Among 11 crystals that contain aluminium, the one with a mean nearest-neighbour distance of 2.638 Å, within 0.030 Å, was sought by calculating one candidate after another with PW91 in VASP.

Each candidate's mean atomic mass, available before the search, appears in the table below.

\begin{tabular}{lr}
\hline
candidate & mean atomic mass (u) \\
\hline
YScAl2N4 (Pmm2) & 30.48 \\
AlGa2P2N (Imm2) & 40.40 \\
Al2GaInN4 (P-42m) & 36.82 \\
Nb6AlIn (Pm-3) & 87.40 \\
AlCu2Ru (Heusler) & 63.79 \\
CaAl2GaAs (P3m1) & 47.74 \\
TaMnAlCo (F-43m) & 80.45 \\
YAl3 (Fm-3m) & 42.46 \\
ScAlGa2N4 (Pm) & 33.43 \\
AlCu2Pt (Heusler) & 87.29 \\
Al6CoNi2 (I4/mmm) & 37.58 \\
\hline
\end{tabular}

The choice of candidates was guided by a trend seen earlier for crystals that contain aluminium: where the mean atomic mass is higher, the mean nearest-neighbour distance is mostly larger as well. Starting with Al2GaInN4, the calculation yields 1.959 Å. As the result falls short of the target, TaMnAlCo, with a higher mean atomic mass of 80.45 u, is calculated next and gives 2.573 Å. From a straight line through the last two results, the target should lie at a mean atomic mass of about 85.07 u. Among the remaining crystals, AlCu2Pt, at 87.29 u, is closest and gives 2.602 Å. Being too low, the result leads to Nb6AlIn, a candidate with a higher mean atomic mass of 87.40 u. Its calculation gives 2.637 Å. This crystal meets the target within the tolerance and ends the search.